Among 14 crystals that contain lead, we seek one with an effective electron mass of 0.23 mₑ within 0.05 mₑ. The calculations use r2SCAN as implemented in VASP, one candidate at a time.

Known values of the band gap, from earlier calculations, are listed for each candidate in the table.

```
candidate       structure  band gap (eV)
ZrSnPb2O6            Amm2            3.0
PbBrCl             P4/nmm            3.0
Al2PbB2O7             R32            5.0
HgPbSe2              P3m1            0.6
SnPb2Te2S              Cm            0.6
SrHf2PbO6           P-6m2            3.1
Li2PbO2              C2/c            2.8
SiPb2O4            I4/mmm            1.7
CdPbS2              P-4m2            1.4
Sc2SnPbO6              R3            2.8
CdHg3Pb2Te4Se2         Cm            0.8
CdPbTeSe             P3m1            1.0
Sr3Zr2PbO9         P4/mmm            1.6
LaTiAlPbO6          F-43m            2.9
```

Among crystals that contain lead, those with a larger band gap mostly have a larger effective electron mass, according to earlier results. The search uses this trend. Our first candidate, PbBrCl, yields 0.54 mₑ. This exceeds the target. The next candidate has a smaller band gap. We choose SiPb2O4, with 1.7 eV, which yields 0.34 mₑ. A linear estimate from the last two results suggests a band gap near 1.0 eV. The closest remaining candidate is CdPbTeSe, with 1.0 eV. Its result is 0.37 mₑ. Contrary to the trend, CdPbTeSe takes us further from the target. This shows that the band gap does not decide everything. We continue. Since the value is above the target, we try HgPbSe2, with a smaller band gap of 0.6 eV. This gives 0.15 mₑ. This falls short of the target. The next candidate has a larger band gap. We choose CdHg3Pb2Te4Se2, with 0.8 eV, which yields 0.24 mₑ. The search is complete after five runs, as this crystal meets the target within the tolerance.